# Lattice parameter c of Ga2InAsP2 (P3m1) as a function of pressure

At which pressure does the lattice parameter c of Ga2InAsP2 (P3m1) reach 9.8490 Å, within 0.0100 Å? Calculations with GFN1-xTB in tblite 0.8.0 answer this. The available settings are 0, 2, 4 and 6 GPa, and no others.

The first run is at 2 GPa. It gives 9.9787 Å. The result is too high. Recall that pressure usually shortens the lattice parameters. We therefore try 6 GPa and get 9.8537 Å. This is within the tolerance. The search ends.